The question is simple to state: what strain along [001] under uniaxial stress gives CoCu2Ag (Pmm2) a volume per atom of 12.528 Å³, to within 0.008 Å³? Calculations with AM05 in VASP provide the answer. For this question, I am limited to -1.6, -0.8, 0, +0.8 and +1.6 %.

I begin at 0 %, which gives 12.546 Å³. My result is too high at this point. Since stretching a crystal usually gives it more volume, the next setting should be -1.6 %. It gives 12.471 Å³. The runs at -1.6 % and 0 % bracket the target. A run at -0.8 %, in between, gives 12.508 Å³. No setting meets the tolerance. The target of 12.528 Å³ lies between the results for -0.8 % and 0 %, which are neighbours, but neither is close enough. The closest is 0 %, with 12.546 Å³. A straight line between the two results reaches the target at about -0.38 %.